## Matching a set mean nearest-neighbour distance among crystals that contain lead

This search covers 11 crystals that contain lead. It seeks a mean nearest-neighbour distance of 2.8643 Å (tolerance 0.0400 Å) and calculates it with PET-MAD-S 1.6 in UPET for one candidate at a time. Each candidate's mean atomic mass is known beforehand, as listed below.

| candidate | structure | mean atomic mass (u) |
|---|---|---|
| HgPbTeSe | P3m1 | 153.6 |
| SnPb6Te7 | R-3m | 161.1 |
| HgPb5Te3S3 | P3m1 | 143.0 |
| Zn3PbTe2Se2 | R3m | 102.1 |
| CaAl4PbSe8 | P422 | 70.5 |
| TiSnPb2O6 | P4/mmm | 67.7 |
| GePb4C3 | P3m1 | 117.2 |
| Ge5Pb3 | Cm | 123.1 |
| Mg7PbTe2Se6 | Amm2 | 69.1 |
| PbC5 | P3m1 | 44.5 |
| La3Pb7 | Cmmm | 186.7 |

The choice is guided by earlier results for crystals that contain lead: where the mean atomic mass is higher, the mean nearest-neighbour distance is mostly larger as well. Ge5Pb3 is run first and yields 2.5726 Å. Below the target. A higher mean atomic mass is tried with HgPb5Te3S3 (143.0 u), which gives 2.8512 Å. The match to 2.8643 Å identifies this crystal as the one sought. Two runs were made in all.